For Al4C3 (R-3m), a band gap of 0.860 eV is wanted, with a tolerance of 0.020 eV. The biaxial strain in the (10-10) plane is changed from run to run, and the band gap is calculated each time with PBEsol in Quantum ESPRESSO. It should be kept in mind that runs are possible at -3, -2, -1 and 0 % and at no other settings.

First, the calculation is run at 0 %, giving 1.240 eV. A value that is too high was found at the first setting, which lies at the edge of the available range. All remaining candidates are on one side of it. -1 % is therefore chosen, and the result is 1.135 eV. A linear estimate from the last two runs puts the target at about -3.6 %. Since the nearest setting that can be used is -3 %, the next run is made there. It gives 0.851 eV. The required accuracy has been reached, and the search is finished with three runs.

The table below summarises the runs described above, listed in the order in which they were performed.

```
strain (%)  band gap (eV)
0                   1.240
-1                  1.135
-3                  0.851
```